At which strain along [110] under uniaxial stress does the density of RhRe (P4/mmm) come to 17.037 g/cm³, within a tolerance of 0.008 g/cm³? This is established through calculations with vdW-DF-C09 using SIESTA. Calculations can be performed only at the following settings: -1, 0, +1 and +2 %.

The search begins at 0 %, where the result is 17.145 g/cm³. The result so far is too high. The relation that stretching a crystal usually lowers its density determines the side on which the search continues, and the calculation at +2 % yields 17.032 g/cm³. The result is therefore close enough to the target of 17.037 g/cm³, and the search ends after two runs. Interpolating between the calculated points, the target of exactly 17.037 g/cm³ would be reached at approximately +1.91 %.